Which of 15 crystals of space group R3m that contain selenium has a maximum zone-centre phonon frequency without LO shift of 185 cm⁻¹, within 20 cm⁻¹? We calculate the maximum zone-centre phonon frequency without LO shift for one candidate at a time with MACE-MPA-0 in MACE 0.3.16.

The mean atomic mass of every candidate is known in advance. It is listed below.

| candidate | mean atomic mass (u) |
|---|---|
| Mg2SeS | 40 |
| Mg6CdTe5Se2 | 75 |
| Zn2Hg2SeS3 | 88 |
| Zn4Te2SeS | 78 |
| Zn3CdSe2S2 | 66 |
| MgSiSeC | 36 |
| MgSnSeC | 58 |
| Hf4SeS7 | 85 |
| Ba4GeTe4Se | 121 |
| NaBiSe2 | 97 |
| ZnCdTeSe | 96 |
| MgGeSeC | 47 |
| MgPbSeC | 81 |
| Mg3Cd2Te2Se3 | 79 |
| Mg2Pb3SeS4 | 88 |

Earlier results for crystals of space group R3m that contain selenium link the two properties: a higher mean atomic mass usually means a lower maximum zone-centre phonon frequency without LO shift. We use this to choose.

The first calculation, for Mg3Cd2Te2Se3, gives a maximum zone-centre phonon frequency without LO shift of 291 cm⁻¹.

This lies above the target. We move to a higher mean atomic mass and pick ZnCdTeSe (96 u). It gives 186 cm⁻¹.

This is the crystal we looked for.